The aim is to find, among 14 crystals of space group P-6m2, a crystal with an elastic constant C12 of 161.29 GPa, allowing 5.00 GPa. Calculations with PET-OMAD-S in UPET are done for one candidate after another.

The volume per atom of every candidate is already known from earlier calculations and is collected below.

```json
[
  {"candidate": "ZrTiSi2", "volume per atom (Å³)": 17.48},
  {"candidate": "InAg3Au3Sn", "volume per atom (Å³)": 18.07},
  {"candidate": "TiTaN2", "volume per atom (Å³)": 10.08},
  {"candidate": "Al2CuPt", "volume per atom (Å³)": 14.16},
  {"candidate": "MgBe3", "volume per atom (Å³)": 11.50},
  {"candidate": "TaNb3N4", "volume per atom (Å³)": 10.67},
  {"candidate": "NbVN2", "volume per atom (Å³)": 9.58},
  {"candidate": "LaScO3", "volume per atom (Å³)": 18.63},
  {"candidate": "TiAlWC", "volume per atom (Å³)": 13.17},
  {"candidate": "Sn2SbBr", "volume per atom (Å³)": 30.84},
  {"candidate": "Mg2Cd3Ag3", "volume per atom (Å³)": 18.36},
  {"candidate": "SiGe", "volume per atom (Å³)": 21.21},
  {"candidate": "MgTiIn2N4", "volume per atom (Å³)": 13.19},
  {"candidate": "TaNb2P3", "volume per atom (Å³)": 15.50}
]
```

Earlier results give a useful pointer here: among crystals of space group P-6m2, those with a larger volume per atom tend, in most cases, to have a lower elastic constant C12.

A first calculation on TiTaN2 yields 137.06 GPa. As the value is too low, the next candidate should have a smaller volume per atom. For NbVN2, with 9.58 Å³, the calculation gives 158.67 GPa. This crystal is therefore the one being looked for, and the search stops.